We search 12 crystals of space group P-4m2 for one with a volume per atom of 9.16 Å³ to within 0.80 Å³, running SCAN calculations in VASP one candidate at a time. Here are the candidates together with their known mean atomic mass.

| candidate | mean atomic mass (u) |
|---|---|
| NaZnCuTe2 | 81 |
| B2PN | 17 |
| Y2AlInN4 | 47 |
| AlInAs2 | 73 |
| Zr2CuSb3 | 102 |
| Cd2TeSe | 108 |
| AlIn5N6 | 57 |
| HgZnTe2 | 130 |
| Be2TeSe | 56 |
| ZnBeS2 | 35 |
| WSiC2 | 59 |
| Be2SeS | 32 |

In earlier results for crystals of space group P-4m2, mean atomic mass and volume per atom mostly rise together: a higher mean atomic mass tends to mean a larger volume per atom. We start with Be2SeS, whose volume per atom comes out as 15.69 Å³. That is too high, so the next candidate should have a lower mean atomic mass: B2PN, with 17 u. It gives 8.66 Å³. This is close enough, so the search ends with this crystal after two runs.